The question for CeVO4 (I4_1/amd) is this: at which biaxial strain in the (100) plane does its in-plane stress come to -2.0 GPa, within 0.4 GPa? Calculations with SevenNet-l3i5 in SevenNet 0.13.0 will tell us. In answering this, we are restricted to the settings at which a run can be made, namely -1.6, -0.8, +0.8 and +1.6 %.

The search opens with a run at +1.6 %, which gives 3.6 GPa. To correct a value that is too high, we use the fact that more stretching needs more tensile stress. It points to +0.8 % as the next setting, for which we find 1.9 GPa. Fitting a straight line to the last two points, we expect the target at about -1.04 %, so the next run is at -0.8 %, the nearest available setting. It yields -2.0 GPa. The result therefore lies close enough to the target of -2.0 GPa, and we stop after three runs.